The question addressed here is which pressure gives Be (hcp) a basal-plane Drude plasma energy of 6.238 eV, to within 0.007 eV. Runs are carried out with PBEsol in the unnamed code. The set of permitted settings is limited to 0, 2.5, 5 and 10 GPa, and any run must use one of these.

Starting at 0 GPa yields 6.086 eV.

The first run was made at one end of the range of settings, and its value came out too low. Only settings on one side of it therefore remain, so 2.5 GPa was run next, giving 6.130 eV.

The last two points, joined by a straight line, meet the target at around 8.6 GPa. Taking the nearest available setting, 10 GPa, the result is 6.235 eV.

That lies within tolerance of the target of 6.238 eV, and the search stops after three runs.